**Finding the thickness of a film with (010) faces that gives MgZn2O3 (Imm2) the wanted band gap**

Target for MgZn2O3 (Imm2): a band gap of 1.748 eV, within 0.020 eV. I change the thickness of a film with (010) faces and calculate each setting with PBE in GPAW 26.7.0. Runs are possible at 4.9, 9.8, 14.7 and 19.6 Å and at no other setting.

At 19.6 Å the result is 1.504 eV. My starting point was already at the end of the range, and the result there was too low. That leaves only one direction to go, so the next run was 14.7 Å, which gave 1.585 eV. The last step went the right way but not far enough, so I went further, to 9.8 Å. It gives 1.739 eV. That matches 1.748 eV within tolerance. Done.